We wish to determine the biaxial strain in the (001) plane for which Ga3AlAs4 (Cm) has a volume per atom of 23.271 Å³, allowing a tolerance of 0.030 Å³. Each trial is a calculation with GFN1-xTB, carried out in tblite. The search is restricted to the settings at which runs can be performed, namely -1, -0.5, 0, +0.5 and +1 %.

A first calculation at 0 % gives a value of 23.421 Å³. We know from physics that stretching a crystal usually gives it more volume. With the present value too high, the appropriate next setting is -1 %, and the calculation there gives 23.161 Å³. A straight line through the last two runs reaches the target at about -0.58 %. The nearest available setting is -0.5 %, which gives 23.291 Å³. This lies within the tolerance of the target, and the search ends here after three runs.

We now collect the runs described above in a single table, keeping the order in which they were made.

```
strain (%)  volume per atom (Å³)
0                         23.421
-1                        23.161
-0.5                      23.291
```